## Search for the biaxial strain in the (0001) plane that gives BN (P6_3/mmc) a target minimum direct gap

At which biaxial strain in the (0001) plane does BN (P6_3/mmc) have a minimum direct gap of 3.423 eV? A deviation of up to 0.010 eV is accepted. The search uses GFN1-xTB calculations run in tblite. The set of accessible settings is limited to -0.75, 0, +0.75 and +1.5 %.

Run 1: +1.5 %. Result: 3.213 eV. The first run used a setting at one end of the range. Its result was too low. Only settings on one side now remain. The next run uses +0.75 %. It gives 3.282 eV. A linear estimate from the last two runs gives about -0.78 %. The closest setting available is -0.75 %. The run there gives 3.418 eV. The target of 3.423 eV is met within the tolerance. The search stops here.